At which biaxial strain in the (0001) plane does the strain normal to the plane of Ba6GeTeN2 (P-6m2) come to 0.171 %, within a tolerance of 0.020 %? Calculations with PET-MAD-S 1.6, carried out in UPET, are used to answer this. Runs were possible at -1, -0.5, +0.5 and +1 % only, and the discussion below is confined to these settings.

A first run is made at -0.5 %, yielding 0.090 %.

At -1 %, the calculation gives 0.180 %. This setting was selected because the preceding value was too low and because a crystal that is stretched in a plane usually gets thinner across it.

The deviation from the target is within the tolerance. The search is accordingly complete after two runs.